# A chosen lattice parameter a for In2PI (P-6m2), reached by varying the pressure

The aim is to find the pressure at which In2PI (P-6m2) has a lattice parameter a of 4.168 Å, to within 0.010 Å. The runs use rev-vdW-DF2 in Quantum ESPRESSO 7.5. Only a fixed set of settings can be run here: 0, 1, 2 and 4 GPa.

The first run, at 0 GPa, gives 4.212 Å. So far the result is too high. We know that pressure usually shortens the lattice parameters. That points to 2 GPa, which gives 4.125 Å. A linear estimate from the last two points puts the target near 1.0 GPa. We run the closest available setting, 1 GPa, and get 4.165 Å. Close enough to the target of 4.168 Å. The search ends after three runs.